## Finding a wanted mean nearest-neighbour distance among crystals of four elements

Among 9 crystals of four elements, I searched for one with a mean nearest-neighbour distance of 2.187 Å, within 0.030 Å. The calculations used PBEsol in VASP 6.6.1, one candidate per run.

This table lists the known mean atomic mass of every candidate.

```
candidate   structure  mean atomic mass (u)
CsSrFe4As4       C2/m                 74.36
AlGa2SbP4        Amm2                 51.51
CaTi2SnO6        P4mm                 35.05
CaSn2PbSe6     P4/mmm                 95.85
Ba3TaNbO8         R3m                 62.60
TaWMoP3          P3m1                 92.28
AlGa3BiSb3       Pmm2                101.30
SrCaNb2O6       I-42m                 40.95
SiSnPb2P4         I-4                 85.64
```

Among crystals of four elements, a higher mean atomic mass mostly goes with a larger mean nearest-neighbour distance. That is what earlier results show. It guided my choice here.

1. The search began with CsSrFe4As4. That gives 2.494 Å.
2. Too high, so I picked AlGa2SbP4, whose mean atomic mass is lower at 51.51 u. Its result is 2.383 Å.
3. The value is too high. Next came CaTi2SnO6, with a lower mean atomic mass of 35.05 u. That gives 1.960 Å.
4. A straight line through the last two results puts the target at a mean atomic mass of about 43.88 u. SrCaNb2O6 comes nearest among those left, at 40.95 u. It gives 2.123 Å.

I stopped the search after four runs without a match. We were aiming for 2.187 Å. The results and the search rule put the wanted mean atomic mass between 40.95 u and 51.51 u. No candidate left untried has a mean atomic mass in that window. The closest was SrCaNb2O6, with 2.123 Å.